## Which of the sheets that contain sulfur has the wanted minimum direct gap

One candidate at a time, PBE+D3(BJ) calculations in the unnamed code give the minimum direct gap of 10 sheets that contain sulfur until one reaches 1.035 eV, within 0.040 eV. The mean nearest-neighbour distance of every candidate is known from earlier calculations and listed below.

| candidate | form | mean nearest-neighbour distance (Å) |
|---|---|---|
| WTeS | 2 layers | 2.50 |
| Li3AlGa2S6 | 3 layers | 2.33 |
| Sb4Te4SeS | single layer | 2.83 |
| WMoSe3S | 3 layers | 2.47 |
| W4SeS7 | 2 layers | 2.42 |
| Cu2WS4 | single layer | 2.26 |
| W2Se3S | 2 layers | 2.47 |
| In4TeSeS2 | 3 layers | 2.60 |
| InS | 5 layers | 2.56 |
| HgSO4 | 2 layers | 1.61 |

The choice rests on earlier results for sheets that contain sulfur. There, the minimum direct gap is mostly smaller where the mean nearest-neighbour distance is larger.

First up: In4TeSeS2. Result: 0.876 eV. The last result is below the target, so the search moves to a smaller mean nearest-neighbour distance. WTeS, with 2.50 Å, gives 1.042 eV. Done in two runs: this crystal is the one that was looked for.